To identify which of 13 crystals of space group R-3m that contain carbon has a maximum zone-centre phonon frequency without LO shift of 1124.26 cm⁻¹ within 60.00 cm⁻¹, we calculate the candidates one at a time with PET-OMAD-S in UPET.

For each candidate, the mean nearest-neighbour distance is known from earlier calculations and appears in the table below.

\begin{tabular}{lr}
\hline
candidate & mean nearest-neighbour distance (Å) \\
\hline
Si3C & 2.070 \\
SiC & 1.744 \\
GeC & 1.773 \\
ScTaC2 & 2.232 \\
Nb5C2N3 & 2.186 \\
CdCN2 & 1.515 \\
HfTaC2 & 2.244 \\
MgCN2 & 1.471 \\
SnC & 1.866 \\
TaNbCN & 2.181 \\
Nb4CN3 & 2.172 \\
TaNb4C5 & 2.220 \\
SrAs2C & 2.121 \\
\hline
\end{tabular}

Earlier results for crystals of space group R-3m that contain carbon show that those with a larger mean nearest-neighbour distance mostly have a lower maximum zone-centre phonon frequency without LO shift, and this trend guides the choice among the candidates. A first calculation for CdCN2 gives 2031.06 cm⁻¹. To bring the value down, we select SrAs2C, whose mean nearest-neighbour distance of 2.121 Å is larger, and obtain 1092.52 cm⁻¹. The result identifies this crystal as the one sought.